The task is to find, among 10 point defects in crystals that contain oxygen, a crystal with a gap between filled and empty levels of 0.697 eV, give or take 0.040 eV. We compute the candidates one by one with optPBE-vdW in VASP 6.6.1. Here is the change in volume per atom of each candidate, taken from earlier calculations.

| candidate | crystal structure | defect | change in volume (%) |
|---|---|---|---|
| Li3PO4 | Pmn2_1 | N-doped, cell of 32 atoms | 1.058 |
| Y2ZnNiO6 | R-3 | Cd-doped, cell of 40 atoms | 4.098 |
| SnO2 | P4_2/mnm | Y-doped, cell of 24 atoms | 3.417 |
| InGaZnO4 | R3m | Cr-doped, cell of 28 atoms | -2.503 |
| SiO2 | I-42d | 6.25% Fe | 0.525 |
| MgO | rock salt | Ni-doped, cell of 54 atoms | -0.091 |
| ZnO | zinc blende | Ag-doped, cell of 32 atoms | 1.835 |
| SrO | rock salt | As-doped, cell of 32 atoms | 5.261 |
| GeO2 | Pbcn | Se-doped, cell of 24 atoms | 9.211 |
| CaSiO3 | cubic perovskite | Bi-doped, cell of 40 atoms | 9.258 |

In point defects in crystals that contain oxygen, a smaller gap between filled and empty levels mostly goes with a larger change in volume per atom, according to earlier results. This guides the search. We start with Y-doped SnO2, which gives 0.000 eV. The value is below the target. We move to a smaller change in volume per atom and try Ni-doped MgO (-0.091 %), which gives 1.832 eV. The linear estimate is a change in volume per atom of about 2.082 %. The closest remaining candidate is Ag-doped ZnO, at 1.835 %, which gives 0.000 eV. From the last two results, a straight line gives about 1.102 % for the change in volume per atom. We take N-doped Li3PO4 (1.058 %) and get 0.622 eV. A line through the last two points suggests a change in volume per atom of roughly 0.964 %. Among those left, SiO2 with 6.25% Fe is closest at 0.525 % and gives 0.801 eV. No crystal was found. The wanted change in volume per atom should fall between 0.525 % and 1.058 %, going by the results and the rule behind the search. None of the remaining candidates falls there. N-doped Li3PO4 came closest, with 0.622 eV. The target was 0.697 eV.